The aim here is to find the pressure at which Si2Ge (Cm) has a mean nearest-neighbour distance of 2.3911 Å, to within 0.0030 Å, using PBE in GPAW 26.7.0. The choice is restricted to the settings 0, 2, 4 and 6 GPa, since runs are possible at these values only.

At 4 GPa, the starting point, the result is 2.3543 Å.

It is well established that pressure usually brings the atoms closer together. With the current value too low, the sensible next choice is 0 GPa, and it yields 2.3894 Å. This is close enough to the target of 2.3911 Å, within the tolerance, and the search ends after two runs.